The volume per atom of LiMoN2 (R3m) should come to 9.921 Å³, within 0.030 Å³. The question is which biaxial strain in the (10-10) plane achieves this, and SevenNet-l3i5 calculations in SevenNet settle it. Runs were possible at a fixed set of values, namely -1, 0, +1 and +2 %.

The first run, at 0 %, gives 9.869 Å³.
The result is too low. Basic physics says that stretching a crystal usually gives it more volume. This makes +1 % the sensible next setting. It returns 10.016 Å³.
No setting hits the target. The results for 0 % and +1 %, two neighbouring settings, bracket 9.921 Å³. Both miss by more than the tolerance. The nearest is 0 %, which gives 9.869 Å³. Drawing a straight line between the two results puts the target at roughly +0.4 %.